The question is which of 12 crystals that contain boron reaches a minimum direct gap of 4.41 eV, within 0.30 eV. Each candidate is calculated in turn, with TPSS in VASP 6.6.1. Known values of mean nearest-neighbour distance from earlier calculations are given in the table for each candidate.

```json
[
  {"candidate": "InBN2 (R3m)", "mean nearest-neighbour distance (Å)": 1.7102},
  {"candidate": "AlB3N4 (P-43m)", "mean nearest-neighbour distance (Å)": 1.6450},
  {"candidate": "AlBAs2 (R3m)", "mean nearest-neighbour distance (Å)": 2.1958},
  {"candidate": "AlBN2 (Pca2_1)", "mean nearest-neighbour distance (Å)": 1.6705},
  {"candidate": "BN (zinc blende)", "mean nearest-neighbour distance (Å)": 1.5698},
  {"candidate": "AlB3P4 (P-43m)", "mean nearest-neighbour distance (Å)": 2.0629},
  {"candidate": "BN (wurtzite)", "mean nearest-neighbour distance (Å)": 1.5675},
  {"candidate": "AlBN2 (P-4m2)", "mean nearest-neighbour distance (Å)": 1.7009},
  {"candidate": "B2PN (R3m)", "mean nearest-neighbour distance (Å)": 1.6952},
  {"candidate": "AlBP2 (R3m)", "mean nearest-neighbour distance (Å)": 2.0890},
  {"candidate": "BAs (zinc blende)", "mean nearest-neighbour distance (Å)": 2.0824},
  {"candidate": "GaBPN (P3m1)", "mean nearest-neighbour distance (Å)": 1.7848}
]
```

Earlier results for crystals that contain boron show a trend. Those with a larger mean nearest-neighbour distance mostly have a smaller minimum direct gap. This guides the choice of candidates.

Start with BN (zinc blende). The run gives 9.21 eV.

Too high. So the next candidate has a larger mean nearest-neighbour distance. This is AlB3P4, at 2.0629 Å. Result: 1.07 eV.

Below the target. Next candidate: GaBPN, with a smaller mean nearest-neighbour distance of 1.7848 Å. Result: 0.49 eV.

The result for GaBPN moved away from the target. This goes against the rule of thumb. So the mean nearest-neighbour distance is not all that counts. The search goes on. Result too low. Next candidate AlBN2 (Pca2_1), mean nearest-neighbour distance 1.6705 Å, smaller than before. Result 4.59 eV.

This is the crystal we were looking for. No further candidate is needed.